Finding a crystal with a set band gap among crystals of space group C2/m

Which of 9 crystals of space group C2/m has a band gap of 1.355 eV, within 0.050 eV? The band gap is calculated with HSE06+D3(BJ) in VASP 6.6.1, one candidate at a time. Before the property calculations, each structure was relaxed with r2SCAN+D3(BJ). Already available for every candidate is its mean atomic mass:

\begin{tabular}{lr}
\hline
candidate & mean atomic mass (u) \\
\hline
GaInS2 & 62.17 \\
ZrSn2Se2S4 & 68.31 \\
HfTeSe & 128.35 \\
S & 32.06 \\
W2TeS3 & 98.58 \\
Sb2AsTe2 & 114.73 \\
HfSn2Se2S4 & 78.01 \\
NbTe2 & 116.04 \\
TiSn2Se2S4 & 63.50 \\
\hline
\end{tabular}

In earlier results for crystals of space group C2/m, mean atomic masses and band gaps mostly move in opposite directions: a higher mean atomic mass, a smaller band gap. The selection follows this trend.

HfSn2Se2S4 comes first and gives 1.115 eV. The value falls short of the target, so the next candidate has a lower mean atomic mass. ZrSn2Se2S4, at 68.31 u, gives 1.018 eV. ZrSn2Se2S4 gives a result further from the target than its mean atomic mass would suggest. The mean atomic mass is not all that counts, and the search goes on. Since that is too low, TiSn2Se2S4, with a lower mean atomic mass of 63.50 u, is next. Result: 0.650 eV. TiSn2Se2S4 breaks the rule of thumb: its result lies further from the target, so more than the mean atomic mass plays a part. Since that is too low, S, with a lower mean atomic mass of 32.06 u, is next. Result: 1.341 eV. This crystal matches the target value 1.355 eV, so the search stops after four runs.